Goal: find, among 8 single layers, a crystal whose ionisation energy is within 0.1 eV of 6.2 eV. The ionisation energy of each candidate is calculated separately with TPSS in VASP. The structures had been relaxed with r2SCAN before these calculations.

For each candidate, the band gap is known from earlier calculations:

| candidate | band gap (eV) |
|---|---|
| BiSbSe3 | 0.695 |
| Al2In2SeS3 | 2.305 |
| Ga3TeSe2 | 1.772 |
| BiSbTe3 | 0.833 |
| GaTe | 1.617 |
| AlGa3In4Se2S6 | 2.102 |
| GaSe | 2.080 |
| BiSbS3 | 0.928 |

Among single layers, a larger band gap has mostly gone with a higher ionisation energy in earlier results, and the search uses this as a guide.

We start with BiSbS3: 6.0 eV. Below target, so the search moves to Ga3TeSe2, with a larger band gap (1.772 eV), and obtains 5.5 eV. The result for Ga3TeSe2 moved away from the target, against the rule of thumb, so the band gap is not all that counts. The search continues. To bring the value up, Al2In2SeS3 is chosen for its larger band gap of 2.305 eV. It yields 6.3 eV. This is the crystal the search was looking for.